Adjusting the transverse speed of sound of HfB2 (P6/mmm) by varying the share of Hf replaced by Ta

A search was made for the share of Hf replaced by Ta at which the transverse speed of sound of HfB2 (P6/mmm) equals 4.26 km/s to within 0.03 km/s, using PBEsol as implemented in VASP 6.6.1. Calculations are available only at 0, 25, 50, 75 and 100 %, so the search is confined to these settings.

The first calculation, at 100 %, gives 4.14 km/s. With the first run placed at one end of the range of settings and its result too low, the remaining candidates all lay on one side, and the following run, at 50 %, gave 4.50 km/s.

A straight line through the last two results reaches the target at about 83 %. The nearest available setting is 75 %, which gives 4.26 km/s. This is close enough to the target of 4.26 km/s, and the search ended after three runs.